## Selecting from crystals that contain indium by formation energy

Calculations with PBE in VASP 6.6.1, done for one candidate at a time, are used to find which of 11 crystals that contain indium has a formation energy of -0.36 eV/atom, within 0.09 eV/atom. For each candidate, the table gives the known mean atomic mass.

| candidate | structure | mean atomic mass (u) |
|---|---|---|
| Al2GaInO6 | P-3m1 | 33.5 |
| Sc5Ga2InN8 | P1 | 36.9 |
| Ga3InSb2As2 | Amm2 | 89.7 |
| AlInBi2 | Pmmm | 139.9 |
| MgScHfIn5O12 | C2 | 50.7 |
| InPd5Sn | R3m | 109.4 |
| NaInTe2 | I4/mcm | 98.3 |
| MgHfIn2O6 | P-6m2 | 52.8 |
| Sc5InN6 | P2/m | 35.3 |
| TiIn | CsCl type | 81.3 |
| AlGaIn3As5 | Cm | 81.6 |

In earlier results for crystals that contain indium, those with a higher mean atomic mass were mostly the ones with a higher formation energy. This is used to pick the next candidate.

A first calculation, for Sc5Ga2InN8, yields a formation energy of -1.11 eV/atom.

For MgHfIn2O6, chosen for its higher mean atomic mass of 52.8 u after a result that was too low, the calculation gives -2.18 eV/atom.

Against the rule of thumb, MgHfIn2O6 moved the result away from the target. Clearly the mean atomic mass is not the only factor, and the search goes on. The next candidate, InPd5Sn, has a higher mean atomic mass (109.4 u), as the last result was too low. It gives -0.36 eV/atom.

This is the crystal that was looked for, and the search ends here.